**Lattice parameter a of LiCu4As2P (P4/mmm) as a function of pressure**

Goal of this search: a lattice parameter a of 3.369 Å for LiCu4As2P (P4/mmm), with a tolerance of 0.010 Å. The setting varied is pressure. Calculations use PBEsol in VASP. Only a limited set of settings is available. It consists of 0, 4, 8, 12 and 16 GPa.

Run one is at 0 GPa. It yields 3.769 Å.

We know that pressure usually shortens the lattice parameters. The current value is too high. This points to 4 GPa as the next setting. The result is 3.660 Å.

By a straight line through the last two points, the target lies at about 14.7 GPa. The run at 16 GPa, the nearest setting, gives 3.298 Å.

The linear estimate from the last two runs is 13.6 GPa. Nearest to that is 12 GPa, which gives 3.341 Å.

Draw a straight line through the last two results. It hits the target at about 9.4 GPa. We run the nearest setting, 8 GPa, and get 3.395 Å.

The search ends without a match. Settings 8 GPa and 12 GPa are neighbours, and 3.369 Å falls between their results. Both miss the tolerance. Of the two, 8 GPa comes closest at 3.395 Å. Linear interpolation puts the target near 9.9 GPa.